Memo: Debye temperature requirement and candidate selection among crystals that contain manganese

To find which of 9 crystals that contain manganese reaches a Debye temperature of 467.0 K (within 7.0 K), candidates were run one by one with r2SCAN in the unnamed plane-wave code. Below are the candidates with their volume per atom, obtained in earlier calculations.

```
candidate          structure  volume per atom (Å³)
Mn2ZnO6                P-31m                  9.63
MnCoIrGe               F-43m                 12.99
BaSrMn2F12              R-3m                 13.05
MnZnF6                 Fm-3m                 13.72
TiMnCo4Sn2            P4/nmm                 13.55
Mn3CdGe2              P6/mmm                 17.45
TiMnRhGe               F-43m                 13.11
MnGaInTe4                I-4                 33.43
MnHgO3      cubic perovskite                 10.63
```

Earlier results for crystals that contain manganese show that those with a larger volume per atom mostly have a lower Debye temperature. This guides the choice of candidates. First up is TiMnCo4Sn2, at 448.9 K. Too low. Moving to a smaller volume per atom, the next candidate is MnCoIrGe (12.99 Å³), which gives 364.0 K. The result for MnCoIrGe moved away from the target, against the rule of thumb, so volume per atom is not all that counts. The search continues. With the result too low, the search moves to Mn2ZnO6, whose volume per atom is 9.63 Å³, a smaller value. It yields 538.5 K. Linear estimate from the last two results: a volume per atom of about 11.01 Å³. The closest candidate left is MnHgO3, at 10.63 Å³, which yields 462.2 K. Since this crystal fits, the search stops after four runs.